Among 13 crystals of space group R-3, one with a density of 6.264 g/cm³ to within 0.200 g/cm³ is sought. Each candidate in turn is calculated with rev-vdW-DF2 in Quantum ESPRESSO.

For all candidates, the mean atomic mass is known beforehand. It is listed below.

| candidate | mean atomic mass (u) |
|---|---|
| GeSbTe3 | 115 |
| Se | 79 |
| AgBiP2Se6 | 85 |
| FePTe3 | 94 |
| TiGeO3 | 34 |
| SiSbS3 | 49 |
| PbPTe3 | 124 |
| CdSnP2S6 | 49 |
| Sn2O3 | 57 |
| ScCl3 | 38 |
| S | 32 |
| MoSn2S6 | 58 |
| Ge2O3 | 39 |

The choice of candidates rests on earlier results for crystals of space group R-3: in these, a higher mean atomic mass usually comes with a higher density. First, CdSnP2S6 is calculated. Its density comes out as 3.479 g/cm³. To raise the value, a crystal with a higher mean atomic mass is needed. GeSbTe3, with 115 u, gives 5.927 g/cm³. A linear estimate from the last two results places the target near a mean atomic mass of 124 u. The closest remaining candidate is PbPTe3, at 124 u, which yields 6.273 g/cm³. With this result the search is complete after three runs, and this crystal is the one sought.